Which of 13 films that contain gallium has an ionisation energy of 5.41 eV, within 0.09 eV? Ionisation energy is calculated for one candidate at a time with LDA in GPAW 26.7.0. Input structures: relaxed with PBEsol. For each candidate, the band gap from earlier calculations is listed below.

\begin{tabular}{lrrr}
\hline
candidate & crystal structure & film & band gap (eV) \\
\hline
Ga2SbAs(110) & – & 9 Å, As at the surface & 0.5 \\
LiGaO2(100) & Pna2\_1 & 5.4 Å & 3.4 \\
Ga3AsP2(010) & Cm & 17.5 Å & 0.9 \\
GaAlAs2(110) & Pmn2\_1 & 10.8 Å & 0.9 \\
AlGa3O6(100) & – & 12 Å, Al at the surface & 2.6 \\
AlGaInSb3(11-20) & P3m1 & 8.9 Å & 0.7 \\
GaCuS2(11-20) & P3m1 & 5.6 Å & 0.9 \\
GaInP2(11-20) & R3m & 4.0 Å & 0.6 \\
Ga3InO6(100) & – & 12 Å, In at the surface & 2.1 \\
Ga2AsP(010) & Cm & 11.7 Å & 1.2 \\
AlGaInAs3(10-10) & – & 7 Å, As at the surface & 0.9 \\
Ga5Sb4As(010) & Cm & 8.5 Å & 0.6 \\
GaBSb2(11-20) & R3m & 8.0 Å & 0.4 \\
\hline
\end{tabular}

For films that contain gallium, earlier results indicate that the ionisation energy is mostly higher where the band gap is larger. Candidates are selected accordingly.

The first candidate is GaAlAs2(110). Its ionisation energy is 5.03 eV. Below target. A candidate with a larger band gap is taken: Ga2AsP(010), band gap = 1.2 eV, giving 5.39 eV. This is the crystal being searched for, and the search ends.